# Pressure and the volume per atom of In2Au (antifluorite)

We seek the pressure for which the calculated volume per atom of In2Au (antifluorite) equals 22.66 Å³ within 0.10 Å³. All runs use r2SCAN in the unnamed plane-wave code. The admissible settings are 0, 2, 4 and 8 GPa, and no values between them are computed.

The search starts at 8 GPa. The result there is 21.60 Å³. The current value is too low, and pressure lowers the volume per atom. Accordingly, 4 GPa is chosen next. It gives 22.45 Å³. Continuing in the same direction, the next run is at 0 GPa, giving 23.59 Å³. With the target enclosed by the runs at 0 GPa and 4 GPa, we run at 2 GPa, which lies between them, and obtain 22.98 Å³. No setting meets the target. The target of 22.66 Å³ lies between the results for 2 GPa and 4 GPa, which are neighbouring settings, but neither result is within the tolerance. The closest is 4 GPa, with 22.45 Å³. A straight line between the two results reaches 22.66 Å³ at about 3.2 GPa.